Finding the pressure that gives Sr2ZnPdSi6 (Cm) a chosen volume per atom

The task is to find the pressure at which Sr2ZnPdSi6 (Cm) has a volume per atom of 17.02 Å³, give or take 0.20 Å³. We use revPBE in SIESTA and try one setting after another. Only 0, 5, 10, 15 and 20 GPa are available as settings for the runs, and any answer must be chosen from among them.

To get started, we calculate at 10 GPa and obtain 17.59 Å³. Since the result so far is too high and since pressure lowers the volume per atom, the sensible next step is 15 GPa. Running it gives 16.88 Å³. The result lies within the tolerance, which means the search is finished. Reaching 17.02 Å³ took two runs.